Target: a Fermi velocity of 10.91 ×10⁵ m/s for Cu (fcc), within 0.01 ×10⁵ m/s. The pressure is varied, and each run is calculated with PBEsol in Quantum ESPRESSO. Runs can be made at 0, 1.5, 3 and 6 GPa and at no other settings.

We start at 0 GPa and obtain 10.87 ×10⁵ m/s.

With the value of the first run too low at the extreme setting, the search can proceed in one direction only. It continues with 1.5 GPa, giving 10.89 ×10⁵ m/s.

A straight line through the last two runs reaches the target at about 3.0 GPa. The nearest available setting, 3 GPa, gives 10.92 ×10⁵ m/s.

With the target of 10.91 ×10⁵ m/s met within tolerance, no further run is needed. The search took three runs.

The runs described above are collected below in the order performed.

```json
[
  {"pressure (GPa)": 0, "mean Fermi velocity (×10⁵ m/s)": 10.87},
  {"pressure (GPa)": 1.5, "mean Fermi velocity (×10⁵ m/s)": 10.89},
  {"pressure (GPa)": 3, "mean Fermi velocity (×10⁵ m/s)": 10.92}
]
```